Finding the pressure at which TiB2 (P6/mmm) reaches the wanted volume per atom

My goal was a volume per atom of 8.08 Å³ for TiB2 (P6/mmm), within 0.02 Å³, by adjusting the pressure. I did the calculations in VASP at the PBE level. I can't choose the setting freely. The runs can be done at 0, 4, 8, 12 and 16 GPa and at no other values.

Starting at 0 GPa, I got a value of 8.56 Å³. The last result was too high, and since pressure lowers the volume per atom, 8 GPa was the sensible next setting. That run gave 8.31 Å³. Following a straight line through the last two results, I expected the target near 15.4 GPa. So I tried 16 GPa, the nearest setting, and got 8.08 Å³. This is close enough to 8.08 Å³, and the search ended with that run.

Below are all the runs I just described, in the order I made them.

```
pressure (GPa)  volume per atom (Å³)
0                               8.56
8                               8.31
16                              8.08
```